At which pressure does the lattice parameter c of TiTa5Ru6 (P2/m) reach 7.86 Å, within 0.01 Å? This is determined by calculations with PET-OMAD-S in UPET 0.3.1. No settings other than 0, 3, 6 and 12 GPa were considered in the calculations.

A first run is made at 0 GPa. It gives 7.91 Å.

The next run used 6 GPa, which gave 7.85 Å. This setting was chosen on the side indicated by physics, since pressure usually shortens the lattice parameters and the preceding value was too high.

This value lies within the tolerance, so the search was concluded after two runs.

Interpolation between the runs places the exact value of 7.86 Å at about 5.00 GPa.